## Searching among crystals that contain titanium for a crystal with a given formation energy

The task is to pick from 12 crystals that contain titanium one whose formation energy is -0.6471 eV/atom, to within 0.1000 eV/atom. I run PBEsol calculations in VASP for one candidate after another.

Earlier calculations give the mean nearest-neighbour distance of each candidate, as listed below.

```
candidate           mean nearest-neighbour distance (Å)
ZrTi5C2N2 (C2)                                   2.0952
ZrTiPb2O6 (Amm2)                                 2.0131
TiPdSi2 (P2_1/m)                                 2.4196
TiTa2C3 (Immm)                                   2.1866
TiTa3C4 (Cmmm)                                   2.1978
HfTiCu3 (P4mm)                                   2.5973
TiVSi3Ge (C2)                                    2.5076
Zr4Ti4CdAg3 (I4mm)                               2.8273
Mg2HfTiO6 (Pmm2)                                 1.9206
Ti2Se (CdI2 type)                                2.5704
Sr2ZrTiS6 (P4/mmm)                               2.5773
Sr3TiO5 (I4/mcm)                                 2.1389
```

Earlier results for crystals that contain titanium show that those with a larger mean nearest-neighbour distance mostly have a higher formation energy. I use this to choose the next candidate. The first candidate is TiTa2C3. Its formation energy is -0.8095 eV/atom. The result is below the target. Next I try TiTa3C4, whose mean nearest-neighbour distance is larger (2.1978 Å), and obtain -0.7728 eV/atom. To bring the value up I need a larger mean nearest-neighbour distance, so I calculate TiPdSi2 (2.4196 Å) and find -0.5602 eV/atom. This is the crystal I was looking for, found after three runs.